The aim was to find the share of S replaced by Se at which the mean nearest-neighbour distance of PbS (rock salt) reached 3.0682 Å within 0.0050 Å. This was determined from PET-OMat-S calculations in UPET 0.3.1. The grid of settings comprised 0, 25, 50, 75 and 100 % only.

The first run, at 25 %, gave 3.0317 Å. The value was too low. To establish which way to proceed, a second run was carried out at 50 %, with the result 3.0576 Å. Since the previous step was in the correct direction but too small, a run at 100 %, further along, was carried out. It yielded 3.1086 Å. Since the results at 50 % and 100 % bracketed the target, 75 % was chosen next and gave 3.0827 Å. Although the target of 3.0682 Å fell between the results of the adjacent settings 50 % and 75 %, neither was within the tolerance. The nearest result was 3.0576 Å, obtained with 50 %. Interpolating linearly gave an estimate of about 61 % for the target.